Target: band gap of PdPtSe4O10 (P-1) equal to 0.697 eV ± 0.005 eV, varying the strain along [001] under uniaxial stress. Method: rVV10, run in the unnamed code. Calculations are available only at the following settings: 0, +0.8, +1.6 and +2.4 %.

At 0 % the calculation yields 0.661 eV.

An extreme setting was used first and gave a value below the target. The search is thus confined to the settings on the opposite side, of which +0.8 % is taken next. It yields 0.695 eV.

The deviation from 0.697 eV is within the tolerance. The search is complete after two runs.